# Finding a crystal with a set minimum direct gap among crystals that contain magnesium

Candidates: 10 crystals that contain magnesium. Target minimum direct gap: 0.691 eV, within 0.100 eV. Method: PBEsol in CP2K, one candidate at a time. Structure relaxation used a different method: PBE.

The mean atomic mass of all candidates is already at hand:

<table>
<tr><th>candidate</th><th>structure</th><th>mean atomic mass (u)</th></tr>
<tr><td>MgZnO2</td><td>Pmn2_1</td><td>30.42</td></tr>
<tr><td>Mg2SiSnO6</td><td>R3</td><td>29.14</td></tr>
<tr><td>Ba2MgTeO6</td><td>Fm-3m</td><td>52.26</td></tr>
<tr><td>MgZnSn2O6</td><td>R3</td><td>42.31</td></tr>
<tr><td>MgZnSi2O6</td><td>R3</td><td>24.18</td></tr>
<tr><td>Mg2HfSiO6</td><td>R3</td><td>35.12</td></tr>
<tr><td>MgMn2Se3</td><td>Cmcm</td><td>61.85</td></tr>
<tr><td>MgZnO2</td><td>P3m1</td><td>30.42</td></tr>
<tr><td>MgZnCd2S2O2</td><td>Amm2</td><td>51.33</td></tr>
<tr><td>MgZn5O6</td><td>P3m1</td><td>37.27</td></tr>
</table>

For crystals that contain magnesium, mean atomic mass and minimum direct gap tend to move in opposite directions. Earlier results show a higher mean atomic mass mostly paired with a smaller minimum direct gap. This steers the choice.

Candidate one is Ba2MgTeO6. Result: 1.648 eV.

The value lies above the target. A candidate with a higher mean atomic mass is needed. MgMn2Se3, at 61.85 u, gives 0.723 eV.

The result matches 0.691 eV. This crystal is the answer.